The task was to identify, among 11 crystals that contain niobium, a crystal with a formation energy of -2.567 eV/atom ± 0.100 eV/atom. I calculated candidates one by one using PBE in GPAW 26.7.0. From earlier calculations I already have the mean nearest-neighbour distance for every candidate, as shown in the following table.

```
candidate    structure  mean nearest-neighbour distance (Å)
KNbO3              R3m                                2.059
NbNiWMo          F-43m                                2.708
NbZn3       Cu3Au type                                2.779
NbAl2Ni          I-4m2                                2.691
ZrHfNbGeO8        P222                                1.943
TiNbO4          Pmn2_1                                1.989
NbGe3            Pm-3n                                2.663
Na2TaNbO6         P4/m                                2.101
Ta2NbCo8Mo        P3m1                                2.481
ScNbS3             R-3                                2.521
Sr2NbVO6        P4/mmm                                2.151
```

To choose among the candidates, I rely on earlier results for crystals that contain niobium, which show that those with a larger mean nearest-neighbour distance mostly have a higher formation energy.

1. I started with TiNbO4 and obtained -2.783 eV/atom.
2. Since the value falls short of the target, I took KNbO3, whose mean nearest-neighbour distance is larger at 2.059 Å. The result was -2.549 eV/atom.

This is the crystal the search was meant to find, and no further candidates need checking.